The aim was to find, among 10 tellurium-doped crystals, one whose substitution energy is 0.855 eV to within 0.040 eV. I used r2SCAN+D3(BJ) in the unnamed plane-wave code and calculated one candidate at a time. The following table shows, for every candidate, the distance to the site's neighbours known from earlier calculations.

| candidate | crystal structure | defect | mean distance to neighbours (Å) |
|---|---|---|---|
| Bi4Se3 | R-3m | Te-doped, cell of 28 atoms | 3.05 |
| InSe | P6_3/mmc | Te-doped, cell of 32 atoms | 2.80 |
| Ga3Se2S | P3m1 | Te-doped, cell of 36 atoms | 2.61 |
| GaS | P6_3/mmc | Te-doped, cell of 32 atoms | 2.59 |
| V2Se | P4/nmm | Te-doped, cell of 24 atoms | 2.73 |
| TaSe2 | P6_3/mmc | Te-doped, cell of 36 atoms | 2.77 |
| SnSeS | P2/m | Te-doped, cell of 24 atoms | 2.87 |
| WS2 | P6_3/mmc | Te-doped, cell of 24 atoms | 2.54 |
| WSeS | P-6m2 | Te-doped, cell of 48 atoms | 2.69 |
| Sb8Se3 | R-3m | Te-doped, cell of 33 atoms | 3.01 |

For tellurium-doped crystals, earlier results indicate that a larger distance to the site's neighbours mostly goes with a smaller value of substitution energy, and I chose the candidates with this in mind. The first candidate is Te-doped SnSeS, and its substitution energy comes out as 0.621 eV. That is too low, so I turned next to a crystal with a smaller distance to the site's neighbours: Te-doped InSe, whose distance to the site's neighbours is 2.80 Å. It gives 0.533 eV. The result for Te-doped InSe moved away from the target, against the rule of thumb, so the distance to the site's neighbours is not all that counts. I continue the search. Since the result is too low, the next candidate has a smaller distance to the site's neighbours. I chose Te-doped TaSe2 (2.77 Å), which gives 0.868 eV. This meets the target: Te-doped TaSe2 gives 0.868 eV, after three runs in all.